The search looks among 10 crystals of four elements for one with a formation energy of −0.679 eV/atom, to within 0.100 eV/atom. Candidates are calculated one after the other with r2SCAN in VASP.

For each candidate, the mean nearest-neighbour distance is already known from earlier calculations:

```json
[
  {"candidate": "Lu2Y3AlO9 (P31m)", "mean nearest-neighbour distance (Å)": 2.06},
  {"candidate": "HfTiWSi6 (P2)", "mean nearest-neighbour distance (Å)": 2.55},
  {"candidate": "NaLiY2S4 (Cm)", "mean nearest-neighbour distance (Å)": 2.68},
  {"candidate": "ZnPb2TeSe2 (P-3m1)", "mean nearest-neighbour distance (Å)": 2.95},
  {"candidate": "Ba3SrNb2O9 (P-3m1)", "mean nearest-neighbour distance (Å)": 2.19},
  {"candidate": "Mg3Sb2As2P2 (P-42m)", "mean nearest-neighbour distance (Å)": 2.67},
  {"candidate": "SrAl2PbO6 (P4/mmm)", "mean nearest-neighbour distance (Å)": 2.03},
  {"candidate": "AlGa2SbAs2 (I-4m2)", "mean nearest-neighbour distance (Å)": 2.50},
  {"candidate": "Al7NiPt2Ru4 (P4mm)", "mean nearest-neighbour distance (Å)": 2.55},
  {"candidate": "Y2ScAlO6 (P4/mmm)", "mean nearest-neighbour distance (Å)": 2.03}
]
```

Among crystals of four elements, a larger mean nearest-neighbour distance has mostly gone with a higher formation energy in earlier results, and the search uses this as a guide.

First, Lu2Y3AlO9 is calculated. Its formation energy is −3.746 eV/atom. That is too low, so a crystal with a larger mean nearest-neighbour distance comes next: NaLiY2S4, whose mean nearest-neighbour distance is 2.68 Å. It gives −2.128 eV/atom. Too low, so ZnPb2TeSe2 is tried next, with a larger mean nearest-neighbour distance of 2.95 Å. Its result is −0.488 eV/atom. The search ended without a match. Judging by the results so far and the rule that guided the search, the wanted crystal should have a mean nearest-neighbour distance between 2.68 Å and 2.95 Å, but none of the untried candidates falls in that range. The closest result was that of ZnPb2TeSe2, at −0.488 eV/atom.